Runs with PBEsol in the unnamed code determine at which strain along [001] under uniaxial stress the density of Ga4SbAs3 (Cm) comes to 5.43 g/cm³, within 0.01 g/cm³. Calculations are available only at -1.5, 0, +1.5 and +3 %.

The run at +3 % comes first and gives 5.30 g/cm³. Because stretching a crystal usually lowers its density, a value that is too low points to the next setting, 0 %. It gives 5.39 g/cm³. A straight line through the two latest results meets the target near −1.3 %, so −1.5 % is run next. It gives 5.43 g/cm³. The result is within tolerance, which ends the search after three runs.